## Finding the biaxial strain in the (001) plane that gives ZrTi4N5 (Immm) a set mean nearest-neighbour distance

We sought the biaxial strain in the (001) plane at which the mean nearest-neighbour distance of ZrTi4N5 (Immm) reached 2.098 Å to within 0.001 Å, using PET-OMAD-S calculations in UPET. Runs were possible only at -1, 0, +1 and +2 %.

A first run at 0 % gave 2.106 Å.
−1 % came next and gave 2.098 Å. It was chosen because the value had been too high and stretching a crystal usually moves its atoms apart.
The value was within the tolerance, which ended the search.